This page records a search among 11 crystals that contain hafnium for a density of 7.28 g/cm³ (tolerance 0.20 g/cm³). Calculations were done one by one with PBE in Quantum ESPRESSO 7.5. The table below lists the mean atomic mass of each candidate, which was already known.

```
candidate       structure  mean atomic mass (u)
HfSnO4             I4_1md                 60.20
HfCrN2              P-3m1                 64.62
Hf3CoRu2As3          Amm2                113.48
HfPtSn       half-Heusler                164.09
ZrHf3V2Re6           P3m1                153.82
HfTi2NbO8            Pmmm                 41.26
Hf4ZnSi              I422                134.57
Hf2TiN3              Immm                 74.48
HfNbP                Pnma                100.79
HfSiO4               Cmmm                 45.10
HfTa2Nb4N7             Cm                 72.15
```

I chose the next candidate using a trend from earlier results for crystals that contain hafnium: where the mean atomic mass is higher, the density is mostly higher as well. For HfNbP, the first one I calculated, the density is 9.73 g/cm³. Since the result is above the target, I picked HfSnO4, with a lower mean atomic mass of 60.20 u. Its result is 7.85 g/cm³. By a straight line through the two latest results, the target lies near a mean atomic mass of 47.89 u. So next is HfSiO4, at 45.10 u: 7.19 g/cm³. That matches the target of 7.28 g/cm³ within the tolerance, so this crystal is the one, found after three runs.